Calculations with r2SCAN in VASP 6.6.1 are used to identify, among 11 crystals of space group Pm, a crystal with a minimum direct gap of 1.966 eV, within 0.100 eV. Candidates are taken one at a time. Before these calculations, the structures had been relaxed with PBEsol.

The table below lists each candidate together with its mean atomic mass, which is already known.

```
candidate    mean atomic mass (u)
AlInAsP                     61.92
BaSrIn2As2                 100.74
HfSi4GeN8                   33.97
Ga2In2SbAs3                 89.45
Ag2SeC2SN2                  47.35
ZrSi5N8                     24.55
ZnAl6SiN8                   22.96
ZnBe2CdO4                   32.48
Zn6Te3Se2S                  80.42
ScSbTe2S                    90.80
Zr2N2O                      45.29
```

For crystals of space group Pm, a higher mean atomic mass has in earlier results usually been accompanied by a smaller minimum direct gap. The next candidate was selected accordingly.

ScSbTe2S is calculated first and gives 1.072 eV.

The result lies below the target, so AlInAsP, whose mean atomic mass is lower at 61.92 u, is calculated next. It yields 1.594 eV.

A linear estimate from the last two results places the target near a mean atomic mass of 41.34 u. The closest remaining candidate is Zr2N2O (45.29 u), which gives 0.331 eV.

Zr2N2O does not follow the rule of thumb, as its result lies further from the target. Factors other than the mean atomic mass thus contribute. The search proceeds. Since the result is too low, ZnAl6SiN8 is chosen next for its lower mean atomic mass of 22.96 u. Its calculated value is 3.321 eV.

The straight line through the two latest results indicates a mean atomic mass of about 33.08 u. Among those left, ZnBe2CdO4, at 32.48 u, is nearest. It yields 1.995 eV.

This crystal is therefore the one sought.